### Finding the share of O replaced by S that gives RbHf2AlO6 (P4/mmm) the shear modulus we want

The question here is at which share of O replaced by S the shear modulus of RbHf2AlO6 (P4/mmm) reaches 81.4 GPa, within 3.0 GPa. We'll answer it with SevenNet-l3i5+D3(BJ) calculations in SevenNet. Keep in mind that the choices are 0, 16.7, 66.7, 83.3 and 100 %. We can't do a run at any other setting.

Our first run is at 66.7 %, and it comes out at 43.2 GPa. That's too low, and from one run we can't tell which way to go, so we try 0 %. It gives 82.6 GPa.

That lands inside the tolerance around the target of 81.4 GPa, so we stop. To hit 81.4 GPa exactly, interpolation between the runs suggests about 2.0 %.